Among 10 crystals that contain aluminium, one is sought whose effective electron mass equals 0.21 mₑ, to within 0.01 mₑ. Candidates are calculated one after another with RPBE, using Quantum ESPRESSO 7.5. The calculations rest on crystal structures obtained beforehand by relaxation with PBE. The table below lists the minimum direct gap of every candidate, taken from earlier calculations.

| candidate | minimum direct gap (eV) |
|---|---|
| Al3InAs4 (P-43m) | 1.208 |
| Al2AsP (R3m) | 2.173 |
| ScAlGa2O6 (Cm) | 3.285 |
| AlInO3 (R32) | 2.719 |
| Ga3AlN4 (Pm) | 2.327 |
| Al2SbAs (R3m) | 0.445 |
| AlGaIn2O6 (Cm) | 1.532 |
| TiTaAlO6 (P4_2nm) | 2.052 |
| LuAl2BiO6 (R32) | 2.702 |
| AlGa2InO6 (Cm) | 2.278 |

The choice of candidates rests on earlier findings for crystals that contain aluminium, according to which their minimum direct gaps and effective electron masses mostly increase together.

1. The search begins with AlInO3, for which the calculation gives 0.26 mₑ.
2. Since the value exceeds the target, the search turns to a crystal with a smaller minimum direct gap, namely LuAl2BiO6 (2.702 eV). The result is 0.41 mₑ.
3. For LuAl2BiO6, the result moved away from the target in spite of the rule of thumb. Evidently the minimum direct gap is not all that matters, and further candidates are considered. Since the value exceeds the target, the search turns to a crystal with a smaller minimum direct gap, namely Ga3AlN4 (2.327 eV). The result is 0.21 mₑ.

This crystal is therefore the one sought, and the search concludes.